The aim is to identify which of 10 crystals that contain molybdenum has a shear modulus of 56 GPa, to within 6 GPa. The shear modulus is calculated with MACE-MPA-0 in MACE 0.3.16, one candidate at a time. Values of the formation energy, obtained in earlier calculations, are available for all candidates and are given below.

| candidate | structure | formation energy (eV/atom) |
|---|---|---|
| WMo2N3 | C2/m | -0.33 |
| TiAl4Mo | P2/c | -0.31 |
| V3Al2MoN2 | P3m1 | -0.62 |
| NbIr2MoSi2 | Pmn2_1 | -0.70 |
| YTaWMo3 | R3m | 0.09 |
| TaMo | Cmmm | -0.10 |
| NbMoB4 | Pmmm | -0.50 |
| VMoAs2 | P-6m2 | -0.16 |
| TaMoSi2Ge2 | I4_1md | -0.28 |
| WMo3N4 | P-3m1 | -0.37 |

In selecting candidates, use is made of the observation, based on earlier results for crystals that contain molybdenum, that a higher formation energy is mostly associated with a lower shear modulus.

The calculation for WMo2N3, taken first, gives 218 GPa. The result is above the target, which points to a crystal with a higher formation energy. For YTaWMo3, with a formation energy of 0.09 eV/atom, the value obtained is 56 GPa. The result matches the target of 56 GPa within the tolerance, so this crystal is identified as the one sought.